Our target is a mean nearest-neighbour distance of 2.629 Å for Ru (hcp), with a tolerance of 0.002 Å. The quantity to vary is the shear strain between [1-100] and [0001]. Calculations are done with r2SCAN in VASP. The calculations are limited to the settings 0, +1.12, +2.25 and +3.38 %.

Start with a run at +3.38 %. This gives 2.603 Å. A first result below the target at the outermost setting leaves only one direction open. The search therefore turns to +1.12 % and finds 2.630 Å. This is within the tolerance. The search ends here. For exactly 2.629 Å, interpolation between the runs suggests about +1.20 %.